# A screen of crystals of space group Cm for a given mean nearest-neighbour distance

The question here is which of the 14 crystals of space group Cm comes to a mean nearest-neighbour distance of 2.796 Å, to within 0.030 Å. Calculations are done one candidate at a time, with PBE in CP2K 2026.2. Each candidate's mean atomic mass, known in advance, is as follows.

| candidate | mean atomic mass (u) |
|---|---|
| Al4Co3 | 41 |
| TiSnSe2S2 | 65 |
| Si7GeSn2C2 | 44 |
| Si2Ge3Pb5 | 131 |
| Ta2W2Mo2As5P | 111 |
| TiTa5N3 | 111 |
| NbAsI | 98 |
| MgCd5Te5Se | 109 |
| Co4SiGe3 | 60 |
| In4SbAs3 | 101 |
| Cd2Hg2Te3Se | 136 |
| Al2Ga3InSb4As2 | 85 |
| Sc2InBN4 | 34 |
| Ge2BiSbSe5 | 97 |

Earlier work on crystals of space group Cm suggests that their mean atomic masses and mean nearest-neighbour distances mostly rise together, a higher mean atomic mass going with a larger mean nearest-neighbour distance. That guided the selection here.

A first calculation for Ge2BiSbSe5 returns 2.644 Å. To bring the value up, a candidate with a higher mean atomic mass is needed. TiTa5N3, whose mean atomic mass is 111 u, gives 2.137 Å. The rule of thumb fails for TiTa5N3: its result is further from the target than before. Mean atomic mass therefore cannot be the only factor, and the search continues. As the result falls short of the target, the next candidate has a higher mean atomic mass. Cd2Hg2Te3Se (136 u) yields 2.794 Å. The result lies within the tolerance, which makes this the crystal being looked for.